Which of 9 crystals of space group Cmc2_1 that contain antimony has a band gap of 0.79 eV, within 0.10 eV? The band gap is calculated with HSE06@PBE in GPAW 26.7.0, one candidate at a time. The structures had been relaxed with PBEsol before these calculations. The mean atomic mass of each candidate is already known and listed below.

```
candidate   mean atomic mass (u)
NbSbO5                     42.09
Ag5SbS4                    78.94
Ba2InSbTe5                127.69
Ba2InSbSe5                100.68
Al3Sb2P                    59.24
BaSr2Sb2                  111.22
GeSb2O5                    49.52
Ba2InSbS5                  74.62
BaCa2Sb2                   92.20
```

Among crystals of space group Cmc2_1 that contain antimony, a higher mean atomic mass has mostly gone with a smaller band gap in earlier results, and the search uses this as a guide.

1. For GeSb2O5, the first candidate, the band gap comes out at 3.38 eV.
2. That is too high, so a crystal with a higher mean atomic mass comes next: Ba2InSbSe5, with a mean atomic mass of 100.68 u. It gives 1.35 eV.
3. Joining the last two results by a straight line gives a mean atomic mass of roughly 114.79 u. Among those left, BaSr2Sb2 is nearest at 111.22 u. It yields 0.86 eV.

The search therefore ends: this is the crystal sought.